# Control of band gap in BaTiO3 (cubic perovskite) by biaxial strain in the (110) plane

We determine, with PBEsol calculations in VASP, the biaxial strain in the (110) plane that brings the band gap of BaTiO3 (cubic perovskite) to 1.64 eV within 0.01 eV. The available settings are limited to -4.5, -3, -1.5 and 0 %.

A first calculation at -4.5 % gives 1.51 eV.

The first run sat at the limit of the available settings and fell short of the target. The next run, with -3 %, gives 1.64 eV. The result lies within the tolerance, so the search stops here.